**Crystals of space group Cc screened for a target band gap**

Among 10 crystals of space group Cc, one with a band gap of 2.692 eV to within 0.200 eV was sought. Candidates were calculated one at a time with PBE0@PBE in GPAW 26.7.0. Prior to computing the properties, each structure was relaxed with PBEsol. The table that follows gives the mean atomic mass of each candidate, known in advance.

<table>
<tr><th>candidate</th><th>mean atomic mass (u)</th></tr>
<tr><td>Au2GeS3</td><td>94</td></tr>
<tr><td>Al2Te3</td><td>87</td></tr>
<tr><td>SnCO4</td><td>32</td></tr>
<tr><td>HfSi2N4</td><td>42</td></tr>
<tr><td>SiCO4</td><td>17</td></tr>
<tr><td>AlGa2N3</td><td>35</td></tr>
<tr><td>GeCO4</td><td>25</td></tr>
<tr><td>Al2Se3</td><td>58</td></tr>
<tr><td>ZrSi2N4</td><td>29</td></tr>
<tr><td>Al2InN3</td><td>35</td></tr>
</table>

Since, for crystals of space group Cc, a higher mean atomic mass has mostly been found together with a smaller band gap, this trend served as a guide for the choice.

The first candidate is HfSi2N4, with a calculated band gap of 3.857 eV.

As the value is above the target, Al2Se3 is chosen next for its higher mean atomic mass of 58 u, and it gives 3.565 eV.

The value lies above the target. The search therefore moves to Al2Te3, whose mean atomic mass of 87 u is higher, and obtains 2.662 eV.

The search thus ends with this crystal, which meets the target within the tolerance.